At what share of Na replaced by K does the lattice parameter b of NaN3 (C2/m) come to 3.887 Å, give or take 0.040 Å? This search answers the question with PBEsol calculations run in GPAW 26.7.0. Runs are available at 0, 33.3, 66.7 and 100 % and at no other settings.

At 100 %, the starting point, the calculation yields 4.131 Å. With the first run at a limit of the range and its value too high, the remaining choices all lie on one side. The run at 66.7 % yields 3.967 Å. The last step did not go far enough, although its direction was right. A run further along, at 33.3 %, yields 3.788 Å. We therefore have to stop without a setting that meets the target. The results for 33.3 % and 66.7 % bracket the target of 3.887 Å, but both miss the tolerance. 66.7 % comes closest, giving 3.967 Å. A straight line between the two results crosses the target at about 52 %.